We determine at what pressure the electron–phonon coupling constant of In (I4/mmm) comes to 0.815 within a tolerance of 0.006. The calculations are carried out with PBEsol in the unnamed plane-wave code. Runs are available at 0, 0.5, 1 and 1.5 GPa and at no other setting.

At 0 GPa, the starting point of the search, the result is 0.926. With the first run placed at the outermost setting and its result above the target, every remaining candidate lies on one side. The next step is 1 GPa, and it gives 0.847. A linear estimate based on the two latest runs puts the target near 1.41 GPa. Running at 1.5 GPa, the nearest available setting, we obtain 0.814. This lies within the tolerance around the target of 0.815, so the search ends here after three runs.